The aim of this search is a band gap of 1.51 eV within 0.07 eV among 13 crystals of four elements. The band gap of each candidate was calculated individually with r2SCAN in GPAW. Before these calculations, I relaxed all structures with PBEsol.

The table below gives the known mean atomic mass for every candidate.

| candidate | structure | mean atomic mass (u) |
|---|---|---|
| Li2BiSbO6 | R3 | 44.1 |
| HgPb3Te3S | P3m1 | 154.6 |
| ScGa2InN4 | P3m1 | 44.4 |
| Ga3SbAsP | Pm | 72.8 |
| Zn3CdSeS3 | R3m | 60.5 |
| Ga2In2SbAs3 | Cm | 89.5 |
| CsY2AsC | P4mm | 79.5 |
| AlGaSbP | P3m1 | 62.4 |
| GePbSeS | R3m | 97.7 |
| Al2GaSb2As | Cm | 73.7 |
| TaNbO4F2 | P4/mmm | 47.0 |
| TaCu3As2I2 | Cmm2 | 96.9 |
| Ga2InAs2N | P3m1 | 69.7 |

In earlier results for crystals of four elements, the ones whose mean atomic mass is higher mostly have a band gap that is smaller. This trend, which I apply only within crystals of four elements, guided the choice.

Starting with Ga2In2SbAs3, I obtain 0.00 eV. Because this is too low, I picked ScGa2InN4 next, with a lower mean atomic mass (44.4 u). The calculation yields 1.52 eV. For ScGa2InN4, I obtain 1.52 eV, which satisfies the target after two runs.